We searched for the pressure that gave V (bcc) a Fermi velocity of 4.281 ×10⁵ m/s, within 0.010 ×10⁵ m/s. The calculations used PBEsol in SIESTA 5.4.2. Runs were possible only at 0, 2.5, 5, 7.5 and 10 GPa.

First we tried 0 GPa. That gave 4.099 ×10⁵ m/s. The first run had used the setting at one end of the range. Its result was too low. Only settings on one side were left. The next was 5 GPa. It gave 4.208 ×10⁵ m/s. We drew a straight line through the last two results. It hit the target near 8.3 GPa. We ran the closest setting, 7.5 GPa, and got 4.258 ×10⁵ m/s. The result improved but did not reach the target. At 10 GPa, further along, we got 4.313 ×10⁵ m/s. We stopped here. The neighbours 7.5 GPa and 10 GPa gave results on either side of the target of 4.281 ×10⁵ m/s, but both fell outside the tolerance. The closer was 7.5 GPa, at 4.258 ×10⁵ m/s. Interpolating linearly between them gave roughly 8.5 GPa.